The aim is the strain along [001] under uniaxial stress giving Tl3SeO4F (I4/mcm) a minimum direct gap of 4.144 eV, within 0.009 eV, found by HSE06@PBE calculations in GPAW 26.7.0. Before these calculations, the structures were relaxed with r2SCAN. Results are available solely for -1.2, 0, +1.2 and +2.4 %.

Initially, at 0 %, the value is 4.089 eV. The result falls short of the target, and a single run fixes no direction, so a trial at +2.4 % is made, giving 3.965 eV. A straight line through the last two runs reaches the target at about -1.1 %, and the nearest available setting, -1.2 %, gives 4.147 eV. The target of 4.144 eV is thus met within the tolerance.